Problem: which of 12 crystals of four elements has a volume per atom of 25.457 Å³, within 0.600 Å³? The volume per atom is calculated for one candidate at a time with PET-OMat-S+D3(BJ) in UPET. We start from the mean atomic mass, which is known for all candidates:

| candidate | structure | mean atomic mass (u) |
|---|---|---|
| Zn3CdTe2S2 | P3m1 | 78.48 |
| GaIn4AsP4 | Cm | 72.78 |
| AsPN2Cl4 | Cm | 34.46 |
| AlB2AsP2 | Imm2 | 30.91 |
| In4TeSe2S | P3m1 | 97.11 |
| Mo4Te3Se4S | P3m1 | 92.88 |
| GaInCu2O4 | R-3m | 46.95 |
| Bi2Sb2Te3Se3 | Pm | 128.12 |
| In4SbAs2P | Pmm2 | 95.23 |
| Al2GaP2N | I-4m2 | 33.27 |
| W3MoTe2S6 | Pm | 91.25 |
| GaIn3Te2Se2 | Cm | 103.42 |

Here we rely on earlier results for crystals of four elements, in which a higher mean atomic mass mostly goes together with a larger volume per atom.

For Al2GaP2N, the first candidate, the result is 16.248 Å³. As the value falls short of the target, the next candidate should have a higher mean atomic mass. This is Zn3CdTe2S2, at 78.48 u, which gives 25.080 Å³. That result matches the target of 25.457 Å³, and the search stops after two runs.